Search among 10 crystals of space group P3m1 for a volume per atom of 21.8 Å³ (tolerance 0.3 Å³). Each candidate run separately, optB88-vdW+U in VASP 6.6.1. Candidates with their known mean atomic mass:

```
candidate     mean atomic mass (u)
Zn2Cd2Te2SeS                    90
Zn3CdSeS3                       60
Zn3TeS2                         65
Zn2Hg2Te2SeS                   112
Hg3TeS2                        132
Zn3HgSeS3                       71
Zn2Pb2Te2SeS                   114
MgZn3SeS3                       49
Cd3TeS2                         88
Zn2Be2Te2SeS                    64
```

Earlier results for crystals of space group P3m1 show that a higher mean atomic mass mostly goes with a larger volume per atom. This guides the choice of candidates here.

1. Began with Cd3TeS2, which gives 28.9 Å³.
2. Too high, so the search moves to a lower mean atomic mass. MgZn3SeS3, with 49 u, gives 21.0 Å³.
3. From the last two results, linearly, target at mean atomic mass ≈ 53 u. Zn3CdSeS3 comes closest with 60 u and gives 21.7 Å³.

This is the crystal sought. Search closed.